For Mo2TeSe3 (Imm2), we search for the biaxial strain in the (010) plane that gives a volume per atom of 21.24 Å³, with a tolerance of 0.10 Å³. The calculations use rev-vdW-DF2 in VASP 6.6.1. The settings we are able to run are -3, -1.5, 0, +1.5 and +3 %, and no others.

At 0 %, our first calculation gives 21.75 Å³.

It helps to remember that stretching a crystal usually gives it more volume. Our value is too high, so −1.5 % is the next setting on the right side, and it gives 21.27 Å³. This value is close enough to the target, and we stop after two runs.